**B6O (R-3m): setting the density by biaxial strain in the (0001) plane**

At what biaxial strain in the (0001) plane does the density of B6O (R-3m) reach 2.757 g/cm³, within 0.010 g/cm³? Calculations with PET-OMAD-S in UPET answer this. Each run must use one of the listed settings. These are -3, -2, -1 and 0 %.

First try: 0 %. This gives 2.634 g/cm³. We know that stretching a crystal usually lowers its density. The current value is too low. This points to −2 % as the next setting. The result is 2.731 g/cm³. Draw a straight line through the last two results. It hits the target at about −2.5 %. We run the nearest setting, −3 %, and get 2.780 g/cm³. At this point the search stops. Neither −3 % nor −2 % is within the tolerance, although 2.757 g/cm³ lies between their results. The two are neighbours. Closest is −3 %, with 2.780 g/cm³. Interpolating linearly gives about −2.5 % for the target.